I wanted to find the biaxial strain in the (001) plane at which LiCrS2 (C2/m) has a strain normal to the plane of 0.51 % (tolerance 0.10 %), so I ran VASP with PBEsol at several settings. Of all the settings, only -1.6, -0.8, +0.8 and +1.6 % are open to me for runs.

Starting at -1.6 %, I got a value of 1.01 %. The value so far was too high. Since a crystal that is stretched in a plane usually gets thinner across it, I knew which side to go to, and the next run at -0.8 % gave 0.49 %. That falls within the tolerance, so I did not need further runs. It took two runs in all. Interpolating between the runs, exactly 0.51 % would be reached at about -0.831 %.